Choosing the share of N replaced by C that gives TiN (rock salt) a target density of states near the Fermi level

We search for the share of N replaced by C that gives TiN (rock salt) a density of states near the Fermi level of 0.347 states/eV per atom within 0.010 states/eV per atom. The density of states near the Fermi level is calculated with PBEsol in VASP. Only the settings 0, 25, 50, 75 and 100 % are available for calculation.

Starting at 0 %, the result is 0.397 states/eV per atom. At the starting setting, which lies at one end of the range, the value came out too high. All remaining candidates lie on one side of this setting. Of these, 25 % was run next. Its result is 0.352 states/eV per atom. This result matches the target of 0.347 states/eV per atom within the tolerance. The search ends here, after two runs.